# Worked example: tuning the volume per atom of V2Cu3Sb4 (P6_3/mmc) through the strain along [1-100] under uniaxial stress

Suppose we need V2Cu3Sb4 (P6_3/mmc) with a volume per atom of 18.81 Å³, within 0.01 Å³. Which strain along [1-100] under uniaxial stress achieves this? Calculations with SevenNet-0 in SevenNet will tell. Calculations are available only at the following settings: -2.25, -1.5, -0.75 and 0 %.

At -2.25 %, the first result is 18.72 Å³. So far the result is too low. We know that stretching a crystal usually gives it more volume. Following that, the next run uses -1.5 % and yields 18.77 Å³. The linear estimate from the last two runs is about -0.90 %. Taking the nearest setting, -0.75 %, we find 18.81 Å³. This is within the tolerance, so the search ends.

The table below lists every run described above, in the order in which it was made.

| strain (%) | volume per atom (Å³) |
|---|---|
| -2.25 | 18.72 |
| -1.5 | 18.77 |
| -0.75 | 18.81 |